## Searching crystals that contain zirconium for a given effective hole mass

Goal: an effective hole mass of 2.18 mₑ, with a tolerance of 0.07 mₑ. Candidates: 12 crystals that contain zirconium. Method: mBJ in VASP, one crystal per run. Before these calculations, all structures had been relaxed with PBEsol.

For each candidate, earlier calculations have already given the band gap:

```json
[
  {"candidate": "ZrNiGe", "structure": "half-Heusler", "band gap (eV)": 0.67},
  {"candidate": "ZrO2", "structure": "Pca2_1", "band gap (eV)": 4.84},
  {"candidate": "Zr2NiPtSn2", "structure": "R3m", "band gap (eV)": 0.75},
  {"candidate": "ZrSiGeN4", "structure": "Cm", "band gap (eV)": 1.17},
  {"candidate": "ZrGe3O8", "structure": "C2/m", "band gap (eV)": 3.71},
  {"candidate": "ZrHfTi2Pb4O12", "structure": "I4mm", "band gap (eV)": 3.18},
  {"candidate": "BaZrAl2O6", "structure": "P4/mmm", "band gap (eV)": 2.49},
  {"candidate": "SrZrAl2O6", "structure": "I-42m", "band gap (eV)": 3.88},
  {"candidate": "ZrSi2SnO8", "structure": "I-4m2", "band gap (eV)": 4.49},
  {"candidate": "ZrHgCO", "structure": "P3m1", "band gap (eV)": 1.41},
  {"candidate": "ZrHfTiPb3O9", "structure": "P3m1", "band gap (eV)": 3.36},
  {"candidate": "SrZrAl2O6", "structure": "P4/mmm", "band gap (eV)": 2.54}
]
```

Earlier results for crystals that contain zirconium show that a larger band gap mostly goes with a larger effective hole mass. This guides the choice.

To begin, ZrHgCO was calculated. It gives 1.54 mₑ.

The last result is below the target, so the search moves to a larger band gap. SrZrAl2O6 (P4/mmm), with 2.54 eV, gives 0.94 mₑ.

Against the tendency, SrZrAl2O6 (P4/mmm) landed further from the target. Clearly band gap alone does not decide. To bring the value up, the next candidate has a larger band gap: ZrO2 (4.84 eV). It returns 2.18 mₑ.

With this result, the crystal sought is identified.